# A crystal with a given band gap among crystals of space group Cmcm that contain bismuth

The aim is to find, among 9 crystals of space group Cmcm that contain bismuth, one with a band gap of 0.9 eV ± 0.1 eV. Candidates are calculated one by one with PBEsol in VASP 6.6.1. Earlier calculations provide the volume per atom for all candidates. They are listed here.

| candidate | volume per atom (Å³) |
|---|---|
| Ca4BiAsO | 24.1 |
| SrBi2 | 32.3 |
| YBiSeO2 | 17.6 |
| K2AuBi | 34.3 |
| CaBi2 | 29.8 |
| MgBi2 | 27.4 |
| AgBiSCl2 | 23.3 |
| BiPO4 | 13.3 |
| BaBiClO2 | 21.3 |

Earlier results for crystals of space group Cmcm that contain bismuth show that those with a larger volume per atom mostly have a smaller band gap. This guides the choice. We start with SrBi2, which gives 0.0 eV. The result falls short of the target. We move to MgBi2, with a smaller volume per atom of 27.4 Å³, and get 0.0 eV. To bring the value up, a crystal with a smaller volume per atom is chosen. This is AgBiSCl2 (23.3 Å³), which gives 1.1 eV. A linear estimate from the last two results gives a volume per atom of about 24.0 Å³. The closest remaining candidate is Ca4BiAsO (24.1 Å³), which gives 0.9 eV. That is within the tolerance, so this crystal is the one sought. The search took four runs.